**Finding the biaxial strain in the (0001) plane that gives WSe2 (P6_3/mmc) a target density**

This workflow looks for the biaxial strain in the (0001) plane that brings the density of WSe2 (P6_3/mmc) to 8.817 g/cm³, with a tolerance of 0.020 g/cm³. The calculations use r2SCAN+rVV10 in VASP. Only the settings -1.2, 0, +1.2 and +2.4 % can be computed.

At 0 %, the first calculation gives 9.151 g/cm³. The next setting follows from the fact that stretching a crystal usually lowers its density. Since the value so far is too high, the run is made at +1.2 %, and the result is 8.985 g/cm³. From the last two runs, a linear estimate puts the target at about +2.4 %. The run is made at +2.4 %, the nearest available setting, and gives 8.823 g/cm³. This value matches 8.817 g/cm³ within the tolerance, which ends the search.